Among 14 crystals of space group P2 that contain oxygen, a crystal with a band gap of 5.132 eV (tolerance 0.200 eV) is sought. Candidates are calculated one after the other with SCAN using VASP 6.6.1. The calculations were performed on structures previously relaxed at the PBEsol level.

Each candidate is listed with its mean atomic mass, which is known beforehand.

| candidate | mean atomic mass (u) |
|---|---|
| Hf2TiTaO8 | 59.5 |
| Y2TaNbO8 | 48.3 |
| HfTi3O8 | 37.5 |
| TiSiO4 | 23.3 |
| Zr3HfO8 | 48.3 |
| Hf2TiVO8 | 48.6 |
| HfGe3O8 | 43.7 |
| Hf2TiNbO8 | 52.1 |
| HfSn3O8 | 55.2 |
| Sc2TaNbO8 | 41.0 |
| HfSiGeO6 | 41.7 |
| ZrHfTi2O8 | 41.1 |
| YScTaNbO8 | 44.6 |
| ZrSiO4 | 30.6 |

In earlier results for crystals of space group P2 that contain oxygen, the mean atomic mass and the band gap mostly change in opposite directions: a higher mean atomic mass is accompanied by a smaller band gap. The choice of candidates follows this trend.

1. Starting with ZrHfTi2O8, the result is 3.283 eV.
2. Since the result is too low, a lower mean atomic mass is required. The candidate ZrSiO4 (30.6 u) gives 5.107 eV.

For ZrSiO4, 5.107 eV is found, which satisfies the target. In all, two runs were required.